To find the strain along [010] under uniaxial stress that brings the uniaxial stress of MnCoF4 (Cmm2) to 1.143 GPa within 0.200 GPa, a series of MACE-MPA-0 calculations was run in MACE 0.3.16. Calculations are, however, available only at -1.6, -0.8, +0.8 and +1.6 %, so the answer must be drawn from these settings alone.

At -0.8 %, the calculation yields -1.073 GPa.

+1.6 % is the setting taken next. The reasoning is straightforward: the value is at present too low, and more stretching needs more tensile stress. At +1.6 % the calculation gives 1.977 GPa.

A straight line through the last two runs reaches the target at about +0.94 %. The nearest available setting is +0.8 %, which gives 1.009 GPa.

The result lies within the tolerance, so no further runs are needed.